# Biaxial strain in the (001) plane as a control on the mean nearest-neighbour distance of Rb2SnO2 (P2_12_12_1)

The task is to find the biaxial strain in the (001) plane at which the mean nearest-neighbour distance of Rb2SnO2 (P2_12_12_1) reaches 2.371 Å, within 0.001 Å, using PBE calculations in the unnamed plane-wave code. Runs are possible at -1.5, -1, -0.5 and 0 % only, so the answer has to be one of these settings.

At −1 %, the first run yields 2.375 Å.

So far the result is too high, and because stretching a crystal usually moves its atoms apart, the search moves to −1.5 %. There the calculation gives 2.371 Å.

With this value inside the tolerance, the search stops after two runs.